Search among crystals of three elements for a specified maximum zone-centre phonon frequency without LO shift

Which of 9 crystals of three elements has a maximum zone-centre phonon frequency without LO shift of 225.92 cm⁻¹ within 20.00 cm⁻¹? To answer this, candidates were calculated one after another using PET-OMat-S as implemented in UPET.

Each candidate's volume per atom is already known from earlier calculations, and the values are tabulated as follows.

```
candidate	structure	volume per atom (Å³)
Ge4Sn3Se7	C2/m	25.0
YAuTe2	R3m	37.7
KAlSi	half-Heusler	25.8
MnNiTe2	R-3m	20.8
In8P3N5	P3m1	19.6
AlCuIr	P3m1	13.9
ScGa2N3	P3m1	12.7
RuBC	P6_3mc	8.5
MgZn2Ag	Heusler	16.7
```

Among crystals of three elements, a larger volume per atom has in earlier results mostly gone with a lower maximum zone-centre phonon frequency without LO shift. The selection of candidates was guided accordingly.

Starting with In8P3N5, the calculated maximum zone-centre phonon frequency without LO shift is 509.34 cm⁻¹. This is too high, so a crystal with a larger volume per atom was chosen next: KAlSi, with a volume per atom of 25.8 Å³. It gives 283.22 cm⁻¹. As the result exceeds the target, we turned to YAuTe2, whose volume per atom is larger (37.7 Å³). The calculated value is 208.85 cm⁻¹. This crystal meets the requirement, and no further candidates were examined.